AlIn3AsP3 (Cm): reaching a target mean nearest-neighbour distance by varying the biaxial strain in the (010) plane

At which biaxial strain in the (010) plane does the mean nearest-neighbour distance of AlIn3AsP3 (Cm) reach 2.4345 Å, within 0.0020 Å? We answer this with calculations using PBEsol in the unnamed plane-wave code. Only a fixed set of settings is available. These are -1.2, 0, +1.2 and +2.4 %.

We start at 0 %. The result is 2.4484 Å.

So far the result is too high. Since stretching a crystal usually moves its atoms apart, we move to -1.2 %. The result is 2.4352 Å.

The result agrees with 2.4345 Å within the tolerance. The search ends after two runs.